Setting the pressure to match a wanted density for NbO2 (rutile)

The question here is at which pressure the density of NbO2 (rutile) reaches 5.74 g/cm³, within 0.01 g/cm³. We answer it with revPBE calculations in SIESTA. You can choose from 0, 2, 4, 6 and 8 GPa. Other settings cannot be run.

To begin, we calculate at 0 GPa. The result is 5.70 g/cm³. The result so far is too low. Since pressure raises the density, the next run moves to 2 GPa, which gives 5.75 g/cm³. This meets the target within the tolerance. The search took two runs in total. Exactly 5.74 g/cm³ would correspond to about 1.60 GPa, going by interpolation between the runs.